## Target band gap among crystals that contain selenium

The aim is to find a crystal among 12 crystals that contain selenium whose band gap is 2.6 eV, accurate to 0.1 eV. Candidates are run one at a time with PBE+D3(BJ) in GPAW. The geometries used here come from an earlier relaxation with r2SCAN. We already have the mean atomic mass for all the candidates. It is given in the table below.

| candidate | mean atomic mass (u) |
|---|---|
| Cd2TeSe (R3m) | 108 |
| Mg3CdSe4 (Cm) | 63 |
| MgHgSe2 (R3m) | 96 |
| MgSe (zinc blende) | 52 |
| BiSbSe4 (Cmcm) | 108 |
| Na4SeS (P4/mmm) | 34 |
| CaMg2CdSe4 (Cm) | 65 |
| Cd2TeSe (Cm) | 108 |
| BiPSe4 (Cmcm) | 93 |
| TlCuSe2 (I-42d) | 106 |
| MgHgSe2 (P6_3mc) | 96 |
| ZnCd3Se4 (Pc) | 90 |

Among crystals that contain selenium, a higher mean atomic mass has mostly gone with a smaller band gap in earlier results. We use this to choose the next candidate.

A first calculation, for Cd2TeSe (Cm), yields a band gap of 0.5 eV. Too low, then, so we look for a lower mean atomic mass and pick MgSe (52 u). The result is 2.6 eV. That matches the target of 2.6 eV, and the search stops after two runs.